### Searching crystals of two elements for a chosen minimum direct gap

This search runs through 9 crystals of two elements, one AM05 calculation in ABINIT at a time, until a minimum direct gap of 2.17 eV, within 0.20 eV, turns up.

The search can draw on the mean atomic mass, known for all candidates and listed below.

| candidate | structure | mean atomic mass (u) |
|---|---|---|
| BN | rock salt | 12.41 |
| ZnS | zinc blende | 48.72 |
| SnF2 | fluorite | 52.24 |
| CsBr | rock salt | 106.41 |
| ScF3 | ReO3 type | 25.49 |
| HfC | zinc blende | 95.25 |
| BaO | rock salt | 76.66 |
| GaAs | zinc blende | 72.32 |
| SiSn | wurtzite | 73.40 |

For crystals of two elements, earlier results link the two properties in opposite directions: where the mean atomic mass is higher, the minimum direct gap is mostly smaller. That pattern steers the search.

The search starts with HfC. Its minimum direct gap is 0.20 eV. To raise the value, we try GaAs, with a mean atomic mass of 72.32 u, which is lower. It returns 0.43 eV. That is too low, so we pick a crystal with a lower mean atomic mass: ZnS, with 48.72 u. It gives 2.16 eV. After three runs, ZnS delivers 2.16 eV and meets the target.